### Setting the in-plane stress of YAgTeS (Pmm2) with the biaxial strain in the (001) plane: a worked example

Which biaxial strain in the (001) plane gives YAgTeS (Pmm2) an in-plane stress of 0.9 GPa? We accept any result within 0.2 GPa. To find out, we run r2SCAN calculations in VASP. Only the following settings can be chosen for a run: -2, -1, +1 and +2 %.

At -1 %, the first calculation yields -1.0 GPa. The current value is too low. Here the physics helps, since more stretching needs more tensile stress. The next setting is therefore +1 %. It gives 0.9 GPa. This is within the tolerance. So the search stops here.